AlPt (CsCl type): setting the mean nearest-neighbour distance by biaxial strain in the (001) plane

Our goal here: a mean nearest-neighbour distance of 2.6303 Å for AlPt (CsCl type), within 0.0006 Å, by choosing the right biaxial strain in the (001) plane. All runs are done with MEAM in LAMMPS 22 Jul 2025. You can pick from -1.5, -0.75, 0, +0.75 and +1.5 %, and no other settings are possible for the runs.

Starting at 0 %, we obtain 2.6315 Å. It helps to remember that stretching a crystal usually moves its atoms apart. Our value is too high, so -0.75 % is the next setting on the right side, and it gives 2.6284 Å. The target of 2.6303 Å lies between the results for the neighbouring settings -0.75 % and 0 %, but neither result is within the tolerance. The closer of the two is 0 %, with 2.6315 Å. A straight line between the two results reaches 2.6303 Å at about -0.29 %.